To find which of 11 crystals with the rock-salt structure that contain tellurium has a mean nearest-neighbour distance of 3.19 Å within 0.02 Å, I calculated the mean nearest-neighbour distance for one candidate at a time with PET-MAD-S 1.6 in UPET.

The mean atomic mass is already known for every candidate, as listed below.

```json
[
  {"candidate": "LuTe", "mean atomic mass (u)": 151},
  {"candidate": "MgTe", "mean atomic mass (u)": 76},
  {"candidate": "HgTe", "mean atomic mass (u)": 164},
  {"candidate": "CuTe", "mean atomic mass (u)": 96},
  {"candidate": "CaTe", "mean atomic mass (u)": 84},
  {"candidate": "GeTe", "mean atomic mass (u)": 100},
  {"candidate": "CdTe", "mean atomic mass (u)": 120},
  {"candidate": "GaTe", "mean atomic mass (u)": 99},
  {"candidate": "LaTe", "mean atomic mass (u)": 133},
  {"candidate": "BaTe", "mean atomic mass (u)": 132},
  {"candidate": "BeTe", "mean atomic mass (u)": 68}
]
```

Looking at earlier results for crystals with the rock-salt structure that contain tellurium, the ones with a higher mean atomic mass mostly show a larger mean nearest-neighbour distance, so the mean atomic mass serves as a guide in the choice. The first candidate is LaTe, and its mean nearest-neighbour distance comes out at 3.23 Å. To bring the value down, the next candidate needs a lower mean atomic mass. That is BaTe, with 132 u, which gives 3.52 Å. So BaTe didn't follow the trend. Its result is further off, and the mean atomic mass is evidently not all that counts. We are above the target, so I chose CaTe, which has a lower mean atomic mass (84 u). The calculation gives 3.19 Å. So this crystal is the one, found after three runs.